Among 9 crystals that contain ruthenium, which one reaches a volume per atom of 14.59 Å³ within 0.08 Å³? The volume per atom is calculated for a single candidate at a time, using MACE-MPA-0 in MACE 0.3.16.

The table below lists the known mean atomic mass of each candidate.

```
candidate          mean atomic mass (u)
RhRu3 (Pmm2)                      101.5
GaRu2 (P6/mmm)                     90.6
TiRu2W (Pmma)                     108.5
Ru2Ge3 (I4/mmm)                    84.0
SrHfRuPbO6 (Pmmm)                  67.0
AlRuBi2O6 (R-3m)                   64.2
PtRu2 (R32)                       132.4
CaRu2PbO6 (R3m)                    54.5
CeRuPO (P4/nmm)                    72.0
```

Within crystals that contain ruthenium, earlier results show the mean atomic masses and volumes per atom mostly rising together, with a higher mean atomic mass usually meaning a larger volume per atom. This is what guides our choice.

1. SrHfRuPbO6 goes first, with a volume per atom of 13.51 Å³.
2. That is too low, so next comes a crystal with a higher mean atomic mass: GaRu2, whose mean atomic mass is 90.6 u. It gives 14.53 Å³.

With this result inside the tolerance, the search has found its crystal after two runs.